The pressure at which the mean nearest-neighbour distance of TiSnPb2O6 (P4/mmm) reaches 2.132 Å, within 0.002 Å, is sought by calculations with PBE in VASP. No settings other than 0, 3, 6 and 9 GPa can be used for runs.

The initial calculation is performed at 3 GPa and yields 2.144 Å.

Because pressure usually brings the atoms closer together, and the value so far is too high, the search was moved to 6 GPa. A value of 2.133 Å was found. This is within the tolerance, and the search ends after two runs.